Here I determine the biaxial strain in the (10-10) plane at which GaIn3O6 (R32) reaches a minimum direct gap of 1.248 eV, within 0.010 eV, by calculation with PBEsol in VASP 6.6.1. Only the following settings can be computed: 0, +0.75, +1.5 and +2.25 %.

At 0 % I obtain 1.427 eV. Starting from the extreme setting gave a value that is too high, so I move inward to +1.5 %. The result is 1.249 eV. This satisfies the tolerance, so no further run is needed.